The aim is to find, among 16 crystals that contain nitrogen, one whose elastic constant C13 equals 181.48 GPa within 8.00 GPa. Candidates are calculated one at a time with MACE-MPA-0, using MACE 0.3.16.

Earlier calculations give the volume per atom for every candidate, as listed in the following table.

| candidate | structure | volume per atom (Å³) |
|---|---|---|
| Nb5C2N3 | R-3m | 11.176 |
| Zr2HfTiN4 | P4mm | 11.547 |
| Ti4WMo3C4N4 | P3m1 | 10.156 |
| NbMo7N8 | P3m1 | 10.110 |
| TiNbW3N5 | P3m1 | 10.011 |
| HfMoN | P3m1 | 13.397 |
| Hf4W2BN | P-3m1 | 16.021 |
| Ti2NbCN2 | P3m1 | 10.169 |
| ZnSi2GeN4 | I-4 | 11.578 |
| Zr2NbW3N6 | P3m1 | 11.222 |
| CrW2MoN4 | P-3m1 | 9.681 |
| Zr3Ge3N8 | R3 | 12.987 |
| Ga2PN | P-4m2 | 16.096 |
| TaNb4CN4 | P3m1 | 11.055 |
| Zr3RuN4 | I4/mmm | 11.585 |
| Y2Sc2AlN5 | R3m | 12.193 |

Earlier results for crystals that contain nitrogen link a larger volume per atom to a lower elastic constant C13 in most cases, and the candidates are chosen accordingly. The calculation begins with Zr2HfTiN4 and yields 148.82 GPa. The value is too low. We therefore turn to Ti4WMo3C4N4, whose volume per atom is smaller at 10.156 Å³, and obtain 198.23 GPa. Drawing a straight line through the last two points gives a volume per atom of about 10.628 Å³ for the target. TaNb4CN4, with 11.055 Å³, is the nearest of those left and gives 217.85 GPa. Contrary to the rule of thumb, TaNb4CN4 moved the result away from the target. The volume per atom thus does not determine the outcome alone, and the search goes on. Since the result exceeds the target, the next candidate has a larger volume per atom. This is Zr2NbW3N6 (11.222 Å³), which gives 183.75 GPa. This matches the target of 181.48 GPa, so the search ends with this crystal.